The task is to find the biaxial strain in the (001) plane at which Ti2CuS4 (spinel) has a volume per atom of 18.17 Å³, to within 0.03 Å³. Calculations with GFN1-xTB, run in tblite 0.8.0, are used for this. Calculations are available only at the following settings: -2, -1, 0, +1 and +2 %.

A first calculation at 0 % gives 17.86 Å³. So far the value is too low. It is known that stretching a crystal usually gives it more volume. The search therefore moves to +1 %, with the result 18.02 Å³. A linear estimate gives about +1.9 %. The next run uses the nearest available setting, +2 %, and yields 18.17 Å³. Since this value is within the tolerance, no further run is needed. In total, the search took three runs.